We searched 8 films with (001) faces for a surface energy of 2.1 J/m² (within 0.1 J/m²). The surface energy of each candidate was computed in turn with vdW-DF-cx in SIESTA. Each candidate's mean nearest-neighbour distance is already available from earlier calculations, and we list these values here.

```
candidate     crystal structure    film  mean nearest-neighbour distance (Å)
Al4Ni3(001)                C2/m  13.6 Å                                 2.40
Pd(001)                     fcc  11.7 Å                                 2.74
Ba2SnO4(001)             I4/mmm  19.9 Å                                 2.26
LuBi(001)             rock salt  12.3 Å                                 3.04
SnO2(001)                rutile   8.0 Å                                 2.04
NaCl(001)             rock salt   8.4 Å                                 2.81
CdSb(001)                  Pbca  12.7 Å                                 2.81
AlAu2(001)               I4/mmm   4.4 Å                                 2.76
```

In earlier results for films with (001) faces, candidates with a larger mean nearest-neighbour distance mostly had a lower surface energy, so we let the mean nearest-neighbour distance steer the search.

We begin with AlAu2(001), whose surface energy comes out at 1.6 J/m². To bring the result up, we pick a crystal with a smaller mean nearest-neighbour distance, namely Al4Ni3(001) (2.40 Å), and obtain 1.9 J/m². The last two results, joined by a straight line, suggest a mean nearest-neighbour distance of about 2.16 Å. Among the remaining crystals, Ba2SnO4(001) with 2.26 Å is closest. Its result is 0.7 J/m². Ba2SnO4(001) does not follow the rule of thumb: its result lies further from the target, so the mean nearest-neighbour distance is not the whole story. The search continues. To bring the result up, we pick a crystal with a smaller mean nearest-neighbour distance, namely SnO2(001) (2.04 Å), and obtain 2.1 J/m². This is within the tolerance of the target value, so this crystal is the one we were looking for, found after four runs.